Finding the share of Ca replaced by Ag that gives Ca (fcc) the density we want

For Ca (fcc), we look for the share of Ca replaced by Ag that brings the density to 1.788 g/cm³, within 0.400 g/cm³. Each run uses PET-OMat-S in UPET 0.3.1. The runs are limited to 0, 25, 50, 75 and 100 %, and nothing in between.

We start at 75 % and get 7.061 g/cm³. That lands above the target. To see which way to go, we run a second time at 100 % and get 10.028 g/cm³. A straight line through our last two results says about 31 %. We pick 25 %, the setting nearest to it, and get 2.896 g/cm³.

We move in the right direction, just not far enough. Next comes 0 %, and it gives 1.583 g/cm³. That falls inside the tolerance around the target, and we are done after four runs. If we interpolate between the runs, we hit exactly 1.788 g/cm³ at about 3.9 %.